Finding a crystal with a target bulk modulus among crystals of four elements

The aim is to find, among 13 crystals of four elements, one with a bulk modulus of 213.7 GPa to within 7.0 GPa. Each candidate is calculated in turn with PET-OMat-S in UPET 0.3.1. The table lists the mean nearest-neighbour distance for each candidate, taken from earlier calculations.

| candidate | mean nearest-neighbour distance (Å) |
|---|---|
| TaRe2WP4 (Amm2) | 2.46 |
| CaHfNi4Si4 (C2/m) | 2.40 |
| CsRbSn2Br6 (P4/mmm) | 3.18 |
| LaAlGaAu3 (P2/m) | 2.79 |
| Fe2NiCu4Pt (Amm2) | 2.53 |
| AlGa3Sb2P2 (I2_12_12_1) | 2.49 |
| V3WSi2C2 (P3m1) | 2.18 |
| CoPdRuSi6 (I4mm) | 2.38 |
| Li2Co3Ni3C2 (P-4m2) | 2.01 |
| Mg3Zn5Cd2Te10 (Pm) | 2.73 |
| CoPtRuSi6 (P3m1) | 2.37 |
| MgHg5Te3Se3 (P3m1) | 2.75 |
| AlIn3Bi2As2 (Cm) | 2.67 |

Among crystals of four elements, a larger mean nearest-neighbour distance has mostly gone with a lower bulk modulus in earlier results, and the search uses this as a guide.

We begin with Fe2NiCu4Pt, which gives 158.3 GPa. Too low. The next choice is CoPtRuSi6, whose mean nearest-neighbour distance of 2.37 Å is smaller, and its result is 156.5 GPa. CoPtRuSi6 did not follow the expected trend: its result lies further from the target. Other factors besides the mean nearest-neighbour distance matter, and the search continues. To raise the value, the next candidate has a smaller mean nearest-neighbour distance. This is V3WSi2C2 at 2.18 Å, giving 208.3 GPa. This is within the tolerance, so this crystal is the one sought.